How to set the biaxial strain in the (11-20) plane so that HfZn2SnO6 (R3) reaches a chosen band gap

The question is at which biaxial strain in the (11-20) plane the band gap of HfZn2SnO6 (R3) reaches 2.52 eV, within 0.01 eV. I answered it with PBEsol calculations in VASP 6.6.1. Only the following settings are available for the runs: -2.4, -1.2, 0, +1.2 and +2.4 %.

Starting at 0 %, the run gives 2.63 eV.

Too high, but a single run doesn't show the trend. A second run at −1.2 % gives 2.67 eV.

Fitting a straight line to the last two runs suggests +3.3 %. The closest setting on offer is +2.4 %, and the result is 2.40 eV.

A straight line through the last two runs reaches the target at about +0.8 %. The nearest available setting is +1.2 %, which gives 2.52 eV.

That is within the tolerance, so the search stops here.

Here is the full list of runs, in the order I ran them:

```
strain (%)	band gap (eV)
0	2.63
-1.2	2.67
2.4	2.40
1.2	2.52
```